Runs with PBE in VASP 6.6.1 search for the strain along [110] under uniaxial stress that brings the volume per atom of SrC2 (I4/mmm) to 19.463 Å³, within 0.030 Å³. Runs are possible only at -2, -1, 0, +1 and +2 %.

At 0 %, the first result is 19.320 Å³. The value so far is too low. Since stretching a crystal usually gives it more volume, the next setting is +1 %. It gives 19.460 Å³. That is within the tolerance of the target, so the search ends.